# AlN (rock salt): lattice parameter a against share of Al replaced by Ga

Problem: find the share of Al replaced by Ga for which the lattice parameter a of AlN (rock salt) equals 4.023 Å within a tolerance of 0.010 Å. Calculations use CHGNet 0.3.0+D3(BJ) in the chgnet package. Consider only 0, 25, 50, 75 and 100 %, since runs at any other setting are not possible here.

The first run, at 100 %, gives 4.244 Å. At the outermost setting the value is too high. The remaining candidates all lie on one side, and the next is 50 %. This run gives 4.146 Å.

The value moved toward the target but did not reach it, so we continue to 0 %. The result is 4.023 Å. Since this agrees with the target 4.023 Å within the tolerance, the search stops here.

The following table lists each run in turn, from first to last.

```
share replaced (%),a (Å)
100,4.244
50,4.146
0,4.023
```